Among 11 crystals of four elements, the search is for one with a bulk modulus of 31.9 GPa within 4.0 GPa, using r2SCAN calculations in VASP 6.6.1, one candidate at a time. Earlier calculations give the volume per atom of each candidate, as listed below.

| candidate | structure | volume per atom (Å³) |
|---|---|---|
| Be2SiGeAs4 | I-4 | 19.387 |
| In2CuAsSe2 | I-4m2 | 25.903 |
| InBSbN | P3m1 | 17.397 |
| Ga2BAsP2 | I-4m2 | 17.881 |
| Zr2HfAlN | Cmcm | 17.183 |
| Sn3TeSeS | P3m1 | 28.367 |
| Ba2HfTiO6 | P4mm | 13.721 |
| InBPN | P3m1 | 13.886 |
| InBAsN | P3m1 | 14.953 |
| Rb2KAlF6 | Fm-3m | 16.181 |
| Be6BiAsP2 | Fmm2 | 15.105 |

The choice draws on earlier results for crystals of four elements: those with a larger volume per atom mostly show a lower bulk modulus. Starting with InBSbN, the calculation gives 97.0 GPa. The value lies above the target, so the search turns to a larger volume per atom and takes In2CuAsSe2, at 25.903 Å³. This gives 59.8 GPa. With the result too high, Sn3TeSeS is chosen for its larger volume per atom of 28.367 Å³. It yields 33.6 GPa. Thus the crystal being looked for is found after three runs.